### Setting the mean nearest-neighbour distance of Al3In3PN5 (P3m1) by means of the biaxial strain in the (0001) plane

Calculations with VASP at the r2SCAN level were used to find the biaxial strain in the (0001) plane for which the mean nearest-neighbour distance of Al3In3PN5 (P3m1) lies within 0.001 Å of 2.012 Å. I could run the calculations only at the following settings: -0.75, 0, +0.75 and +1.5 %.

The first run, at 0 %, gave 2.003 Å. It is known that stretching a crystal usually moves its atoms apart. Because the current value was too low, this pointed to +1.5 % as the next setting, and the run there gave 2.012 Å. With this value inside the tolerance, I ended the search, having made two runs.